We have 16 crystals of space group P3m1 and want one with a minimum direct gap of 3.39 eV, give or take 0.20 eV. The minimum direct gap is calculated with HSE06@PBE, using GPAW, for one crystal at a time. Before these calculations, the structures had been relaxed with PBEsol, which is not the method used for the values here.

Here are the candidates together with their known mean atomic mass.

```
candidate,mean atomic mass (u)
Hf2SnPb3O9,83
MgZn2Se3,65
SiGe3,61
GePb2Te2S,129
YGaO3,41
Si3GeO8,24
B2AsP,32
Mg4SiSnO8,27
AlGaIn4P6,62
KLaZnH6,28
CaZnTeSe,78
Mg2Cd4Te3Se3,93
Al2CS,25
Ca2PCl,37
Y3GaN4,49
Y3AlN4,44
```

Among crystals of space group P3m1, a higher mean atomic mass has mostly gone with a smaller minimum direct gap in earlier results. This tells us where to look first. We begin with SiGe3, which gives 0.83 eV. We fell short, so next comes Si3GeO8, whose mean atomic mass of 24 u is lower. Its result is 6.66 eV. Drawing a straight line through the two latest results, we expect the target at a mean atomic mass of about 45 u. We take Y3AlN4, at 44 u, and obtain 3.13 eV. From the last two results, a straight line suggests a mean atomic mass of roughly 43 u. Among the candidates still open, YGaO3 is closest with 41 u. It gives 2.93 eV. The result for YGaO3 moved away from the target, against the rule of thumb. So mean atomic mass is not all that counts, and we carry on with the search. We fell short, so next comes B2AsP, whose mean atomic mass of 32 u is lower. Its result is 3.26 eV. This crystal is the one we were looking for, since its result lies within the tolerance of the target.